We want to find the pressure at which Ti2GePbO6 (P4/mmm) has a volume per atom of 11.4 Å³, give or take 0.1 Å³. The runs use PBEsol in VASP 6.6.1. The set of settings that can be run is fixed to 0, 5, 10 and 20 GPa.

Running at 0 GPa first, we obtain 11.7 Å³. The result so far is too high. Since pressure lowers the volume per atom, the next run moves to 10 GPa, which gives 11.2 Å³. Going by a straight line through the two latest results, the target should be at roughly 6.0 GPa. So we take 5 GPa, the nearest available, and obtain 11.4 Å³. Since the value is within the tolerance, the workflow stops at this point.